The aim is to find, among 15 crystals of space group Pnma that contain oxygen, a crystal whose density equals 8.2 g/cm³ to within 0.1 g/cm³. Candidates are evaluated successively by PBE calculations with VASP 6.6.1. The candidates and their known mean atomic mass are listed as follows.

| candidate | mean atomic mass (u) |
|---|---|
| YScO3 | 36.4 |
| MgCO3 | 16.9 |
| Ba2WO5 | 67.3 |
| LiMnPO4 | 22.4 |
| ScGaO3 | 32.5 |
| SrZrO3 | 45.4 |
| LaFeO3 | 48.6 |
| HfTeO5 | 55.2 |
| GaHO2 | 25.7 |
| ZnSO4 | 26.9 |
| ZnTeO4 | 42.8 |
| GdScO3 | 50.0 |
| ZnSeO4 | 34.7 |
| LaLuO3 | 72.4 |
| CrHO2 | 21.3 |

The choice of the next candidate is informed by earlier results for crystals of space group Pnma that contain oxygen, in which the density tends to be higher where the mean atomic mass is higher. The first candidate is ZnSeO4, with a calculated density of 4.4 g/cm³. The value lies below the target. The next candidate, LaLuO3, has a higher mean atomic mass of 72.4 u and gives 8.2 g/cm³. Accordingly, this is the crystal in question, and the search ends here.